# Crystals of space group I4/mmm: selection by maximum zone-centre phonon frequency without LO shift

Among 10 crystals of space group I4/mmm, one with a maximum zone-centre phonon frequency without LO shift of 452 cm⁻¹ (tolerance 20 cm⁻¹) is sought. Candidates are calculated one by one using revPBE in SIESTA 5.4.2.

Earlier calculations give the following values of volume per atom for the candidates.

| candidate | volume per atom (Å³) |
|---|---|
| BaRu2Bi2 | 27.51 |
| ZnIr2B2 | 11.47 |
| LaAl4 | 21.54 |
| TiH2 | 7.33 |
| BaAl4 | 23.99 |
| ScAu2 | 18.91 |
| Al2Mo | 15.59 |
| Hf2Au | 20.76 |
| HfAu2 | 18.96 |
| WSi2 | 13.79 |

Among crystals of space group I4/mmm, a larger volume per atom has mostly gone with a lower maximum zone-centre phonon frequency without LO shift in earlier results, and the search uses this to choose the next candidate. Run 1: HfAu2, 141 cm⁻¹. Too low. Moving to a smaller volume per atom, WSi2 (13.79 Å³) is calculated and yields 445 cm⁻¹. This crystal meets the target, and no further candidates need to be checked.